We looked for a minimum optical phonon frequency of 35.6 cm⁻¹, within 5.0 cm⁻¹, among 12 crystals of space group I-4m2. One candidate at a time was calculated with PET-OMAD-S in UPET 0.3.1.

The bulk modulus of each candidate is known from earlier calculations and is listed below.

| candidate | bulk modulus (GPa) |
|---|---|
| Al2BAsP2 | 95.66 |
| VWMo2Si8 | 197.99 |
| NbAl2Ru | 167.33 |
| MgCd2Te2S | 43.32 |
| Ga2BSbAs2 | 74.36 |
| Ga3AsN2 | 123.10 |
| Al2InSbAs2 | 56.56 |
| Al2InN3 | 172.56 |
| MgHg2SeS2 | 54.47 |
| ZnHg2Te3 | 43.03 |
| Zn3Te2S | 55.45 |
| AlGa4Sb5 | 48.21 |

In earlier results for crystals of space group I-4m2, crystals whose bulk modulus is higher mostly have a higher minimum optical phonon frequency. We rely on this trend when selecting candidates.

The first calculation, for Ga3AsN2, gave 97.5 cm⁻¹. Since the value was above the target, we chose a crystal with a lower bulk modulus. The choice was Zn3Te2S, at 55.45 GPa, which gave 50.4 cm⁻¹. To lower the result, the next candidate needed a lower bulk modulus. ZnHg2Te3, with 43.03 GPa, gave 19.3 cm⁻¹. A linear estimate based on the last two results points to a bulk modulus of about 49.54 GPa. The next candidate was therefore AlGa4Sb5, at 48.21 GPa, which gave 43.9 cm⁻¹. With the result above the target, we turned to MgCd2Te2S, whose bulk modulus of 43.32 GPa is lower. It yielded 35.5 cm⁻¹. It is therefore the crystal that was looked for. The search required five runs.